The task is to find the biaxial strain in the (001) plane that gives MgZnSnO4 (Imma) a volume per atom of 12.391 Å³ within 0.010 Å³. Each run is a SevenNet-0 calculation in SevenNet. Only 0, +1, +2 and +3 % are available as settings for the runs.

The first run, at +2 %, gives 12.326 Å³. So far the value is too low. The next setting follows from the fact that stretching a crystal usually gives it more volume, which points to +3 %. Its result is 12.389 Å³. The value is acceptably close to 12.391 Å³, so no further runs are needed.